In this exercise, the volume per atom of 14 crystals that contain indium is calculated one at a time with PBE in ABINIT 10.8.3 until one comes within 0.7 Å³ of 12.3 Å³. Each candidate's mean atomic mass is given below. It does not need to be calculated:

| candidate | structure | mean atomic mass (u) |
|---|---|---|
| InAg3 | Cu3Au type | 109.61 |
| AlInP2 | P-4m2 | 50.94 |
| InAlN2 | Cm | 42.45 |
| AlInSbP | P3m1 | 73.63 |
| Ga3InO6 | Cm | 42.00 |
| In2PN | P3m1 | 68.66 |
| AlGaIn2N4 | Cm | 47.80 |
| In6SbAs2P3 | P3m1 | 87.79 |
| Rb2ScInF6 | Fm-3m | 44.47 |
| Ba2TaInO6 | P4/mmm | 66.64 |
| AlGaInSb3 | P3m1 | 96.13 |
| Sc2GaInO6 | P-3m1 | 37.04 |
| GaInAs2 | P3m1 | 83.60 |
| Ga2InBN4 | P3m1 | 40.14 |

Earlier results for crystals that contain indium show that those with a higher mean atomic mass mostly have a larger volume per atom, and this guides the choice. We start with In2PN. Its volume per atom comes out as 21.0 Å³. The result is too high, so the search moves to a lower mean atomic mass. For Ga2InBN4, with 40.14 u, the value is 11.4 Å³. A straight line through the last two results puts the target at a mean atomic mass of about 42.81 u. Among the candidates left, InAlN2 comes nearest (42.45 u), and it gives 13.2 Å³. Since the result is too high, we pick a crystal with a lower mean atomic mass, namely Ga3InO6 (42.00 u), and get 11.9 Å³. That is within the tolerance, so this crystal is the answer, found after four runs.